We have 14 crystals of space group P-3m1 and want one whose transverse speed of sound is 3.62 km/s, plus or minus 0.10 km/s. One candidate at a time, we calculate it with PET-OMAD-S in UPET.

The table below lists the mean nearest-neighbour distance for every candidate, taken from earlier calculations.

| candidate | mean nearest-neighbour distance (Å) |
|---|---|
| In6Sb5P | 2.94 |
| HfTaAlC | 2.36 |
| BaCd2Sb2 | 2.99 |
| Hf2MoN3 | 2.20 |
| TaNb2C3 | 2.22 |
| TaNb2P3 | 2.49 |
| Pb3Te2S | 3.10 |
| ZnSn2Se3 | 2.82 |
| BaSr2Hg3 | 3.39 |
| AlIn2N3 | 2.20 |
| BaMg2Bi2 | 3.07 |
| Nb2VC3 | 2.15 |
| Ge3SeS2 | 2.70 |
| CrW2O9 | 1.84 |

For crystals of space group P-3m1, the mean nearest-neighbour distance and the transverse speed of sound have mostly moved in opposite directions in earlier results: a larger mean nearest-neighbour distance, a lower transverse speed of sound. That tells us where to look next.

We start with HfTaAlC, and its transverse speed of sound comes out at 3.05 km/s.

Too low. We go to a smaller mean nearest-neighbour distance and take Nb2VC3, whose mean nearest-neighbour distance is 2.15 Å. That gives 4.61 km/s.

Fitting a straight line through the last two results gives a mean nearest-neighbour distance near 2.28 Å. We pick TaNb2C3, at 2.22 Å, the nearest one left, and get 3.73 km/s.

So where does that leave us? Going by the results so far and the rule we used to steer the search, the crystal we want should have a mean nearest-neighbour distance somewhere between 2.22 Å and 2.36 Å. None of the candidates we haven't tried yet falls in that window. The closest we got was TaNb2C3, at 3.73 km/s, so after three runs this is where the search ends without a match.